Finding a crystal with a given minimum direct gap among crystals of two elements

We search 10 crystals of two elements for one with a minimum direct gap of 1.0 eV. A deviation of up to 0.2 eV is accepted. Each candidate is calculated in turn with MS-PBEl in VASP.

For every candidate, the mean atomic mass is known beforehand. The following table gives it.

| candidate | mean atomic mass (u) |
|---|---|
| MgO2 (Pa-3) | 18.77 |
| Al2O3 (R-3c) | 20.39 |
| Si5Ge7 (Pm) | 54.07 |
| BAs (wurtzite) | 42.87 |
| In2O3 (R-3c) | 55.53 |
| Si3Sn (R3m) | 50.74 |
| BAs (zinc blende) | 42.87 |
| CaF2 (fluorite) | 26.02 |
| ZnS (zinc blende) | 48.72 |
| ZnS (wurtzite) | 48.72 |

We use a rule from earlier results for crystals of two elements. In these crystals, the minimum direct gap mostly falls as the mean atomic mass rises. So a higher mean atomic mass points to a smaller minimum direct gap.

The first candidate is Al2O3. Its minimum direct gap comes out at 6.6 eV. The value lies above the target. So the next candidate should have a higher mean atomic mass. We take Si5Ge7, whose mean atomic mass is 54.07 u. The result is 0.9 eV. The value meets the target of 1.0 eV. The search ends with this crystal.